Screening crystals that contain tin for a target Fermi velocity

The search covers 11 crystals that contain tin, with the goal of a Fermi velocity of 4.2 ×10⁵ m/s within 0.3 ×10⁵ m/s. One candidate at a time is calculated with rSCAN, run in VASP 6.6.1. The calculations start from structures that had previously been relaxed with PBEsol. The mean atomic mass of each candidate is known beforehand and appears in the table below.

| candidate | structure | mean atomic mass (u) |
|---|---|---|
| HfCo2Sn | Heusler | 104 |
| MnNi2Sn | Heusler | 73 |
| SiSnPbC | P3m1 | 92 |
| MnNiRhSn | F-43m | 84 |
| TiCo2Sn | Heusler | 71 |
| Cu2AgSn | Heusler | 88 |
| ZrGeSnC | Pmm2 | 74 |
| CoCu2Sn | Heusler | 76 |
| GeSnPbC | Pmm2 | 103 |
| SnPb | CsCl type | 163 |
| ZrCo2Sn | Heusler | 82 |

The search is guided by a trend seen in earlier results for crystals that contain tin, where a higher mean atomic mass mostly comes with a higher Fermi velocity.

The search starts with ZrGeSnC. Its calculated Fermi velocity is 4.7 ×10⁵ m/s. The value is above the target. The next candidate therefore has a lower mean atomic mass: TiCo2Sn, at 71 u, gives 4.4 ×10⁵ m/s. This is the crystal the search was looking for, so no further candidates need to be checked.